## Searching over biaxial strain in the (010) plane for a target density in AlInCu2O4 (C2/m)

Our question: at what biaxial strain in the (010) plane does the density of AlInCu2O4 (C2/m) reach 5.89 g/cm³, within 0.01 g/cm³? We answer it with PBEsol calculations in VASP. Keep in mind that we cannot pick any setting we like. Runs exist for -1, -0.5, 0, +0.5 and +1 % and nothing else.

Our starting point is 0 %. There the value is 5.86 g/cm³. Physics tells us that stretching a crystal usually lowers its density. The value is too low, so we step to -0.5 %. The result is 5.89 g/cm³. The result lies within the tolerance. The search is over after two runs.